## Locating a required formation energy among crystals that contain tin

Exercise: which of 11 crystals that contain tin has a formation energy of -0.59 eV/atom, within 0.10 eV/atom? The formation energy is calculated with PBEsol in ABINIT, one candidate at a time. From earlier calculations, the candidates have the following values of mean nearest-neighbour distance.

\begin{tabular}{lrr}
\hline
candidate & structure & mean nearest-neighbour distance (Å) \\
\hline
Mg2HfSnO6 & P4/mmm & 2.1638 \\
MgInAu2Sn & P-6m2 & 2.7557 \\
BeCuSn2As4 & I-4 & 2.3585 \\
Si3SnO8 & C2 & 1.6476 \\
SiGeSn2O8 & Imm2 & 1.8599 \\
KSnP & P6\_3mc & 2.8112 \\
HfTi3Ni4Sn4 & P-43m & 2.5544 \\
RbSnF3 & cubic perovskite & 2.5313 \\
SnC & wurtzite & 2.1799 \\
ZrSiGeSnO8 & Pm & 1.9003 \\
BaSnB2O6 & R-3 & 1.5798 \\
\hline
\end{tabular}

Use the trend found earlier for crystals that contain tin: a larger mean nearest-neighbour distance mostly means a higher formation energy.

We start with RbSnF3: -2.41 eV/atom. To bring the value up, we choose a larger mean nearest-neighbour distance. MgInAu2Sn has 2.7557 Å and gives -0.35 eV/atom. This is too high, so a crystal with a smaller mean nearest-neighbour distance comes next: HfTi3Ni4Sn4, with a mean nearest-neighbour distance of 2.5544 Å. It gives -0.60 eV/atom. The search ends here: this crystal is the one sought, after three runs.